## Search among crystals of space group Cm for a crystal with the wanted density

We search 14 crystals of space group Cm for a density of 8.93 g/cm³, within 0.20 g/cm³, running MACE-MPA-0 in MACE 0.3.16 on a single candidate at each step. The following table gives the mean atomic mass of the candidates, known before the search.

```
candidate,mean atomic mass (u)
WMoSbAsP2,89.74
Hf2Ta3CrC6,85.32
AlNiAg3,81.86
AlGa5P6,46.79
In6TeC3S2,76.39
La3LuO6,68.77
HfGePb2N4,90.19
BaSrTiPbO6,57.60
Al2BN3,17.80
Ga4Sb3P,84.39
Ga2In2BiP3,83.87
AlB3P2N2,18.67
MgCdCuO3,41.38
Ga2B3As2N3,36.37
```

For crystals of space group Cm, earlier results indicate that the mean atomic mass and the density mostly rise together. The search therefore picks candidates by their mean atomic mass.

We start with Al2BN3, which gives 3.30 g/cm³. Too low, so we turn to In6TeC3S2, whose mean atomic mass of 76.39 u is higher. It gives 5.51 g/cm³. To bring the result up toward the target, we choose a higher mean atomic mass: HfGePb2N4 with 90.19 u, giving 8.85 g/cm³. That identifies the crystal in question, which ends the search after three runs.